I looked for the strain along [11-20] under uniaxial stress at which the uniaxial stress of WS2 (R3m) comes to −2.0 GPa, within 0.4 GPa, using MACE-MPA-0+D3(BJ) in MACE 0.3.16. The setup allows runs at -1.6, -0.8, +0.8 and +1.6 % and at no other settings.

I started at −1.6 %, which gives −4.3 GPa.

The value so far is too low. Since more stretching needs more tensile stress, the next run was −0.8 %, which gave −2.1 GPa.

The result is within the tolerance. The search is finished after two runs.